**Hg5TeSe4 (I-4m2): the strain along [001] under uniaxial stress for a given volume per atom**

This search looks for the strain along [001] under uniaxial stress that gives Hg5TeSe4 (I-4m2) a volume per atom of 29.93 Å³ ± 0.01 Å³. The runs are made with PBEsol in VASP. The available settings are limited to -3, -2, -1 and 0 %.

The first run is at 0 % and gives 30.09 Å³.

So far the value is too high. It is known that stretching a crystal usually gives it more volume. This points to -1 % as the next setting. The result is 30.04 Å³.

The linear estimate from the last two runs is about -3.2 %. The next run uses the nearest available setting, -3 %, and gives 29.93 Å³.

This matches the target of 29.93 Å³ within the tolerance. The search stops here.

The following table gives all runs in sequence.

```
strain (%)  volume per atom (Å³)
0                          30.09
-1                         30.04
-3                         29.93
```